Finding the strain along [001] under uniaxial stress that gives ScTi4TaGa8 (C2/m) a wanted mean nearest-neighbour distance

The aim is to find the strain along [001] under uniaxial stress at which ScTi4TaGa8 (C2/m) has a mean nearest-neighbour distance of 2.596 Å, to within 0.001 Å. Runs are made with PET-MAD-S 1.6 in UPET. The available settings are -3, -2, -1 and 0 %. Runs at other values are not possible.

The first run, at 0 %, gives 2.617 Å. Current value: too high. Because stretching a crystal usually moves its atoms apart, the search moves toward −2 %. Result: 2.605 Å. A linear estimate through the two latest runs points to about −3.5 %. Taking the nearest setting, −3 %, we obtain 2.596 Å. The result falls within the tolerance. No further runs are needed.